The task is to find the strain along [010] under uniaxial stress at which FeCoB2 (Pmn2_1) has a density of 7.22 g/cm³, give or take 0.01 g/cm³. We use CHGNet 0.3.0 in the chgnet package and try one setting after another. Only -3, -1.5, 0, +1.5 and +3 % are available as settings for the runs, and any answer must be chosen from among them.

At +3 %, the starting point of the search, the result is 7.13 g/cm³. Because the current value is too low, we need to push it the other way. Here a basic physical fact helps: stretching a crystal usually lowers its density. Following it, we choose 0 % and obtain 7.19 g/cm³.

A linear estimate from the last two runs points to roughly −1.5 %. The nearest setting we can use is −1.5 %, which gives 7.22 g/cm³. The result lies within the tolerance, which means the search is finished. Reaching 7.22 g/cm³ took three runs.

The table below lists every run described above, in the order in which we carried them out.

```
strain (%)  density (g/cm³)
3                      7.13
0                      7.19
−1.5                   7.22
```